At which biaxial strain in the (001) plane does the mean nearest-neighbour distance of NiAg4PdSn2 (Pm) come to 2.806 Å, within 0.001 Å? This was answered with PBEsol calculations in VASP. Runs were possible only at 0, +1, +2 and +3 %.

At 0 %, the first run gave 2.783 Å.

The value so far was too low. Since stretching a crystal usually moves its atoms apart, the next run used +2 %, which gave 2.805 Å. This was within the tolerance, and the search for 2.806 Å ended after two runs.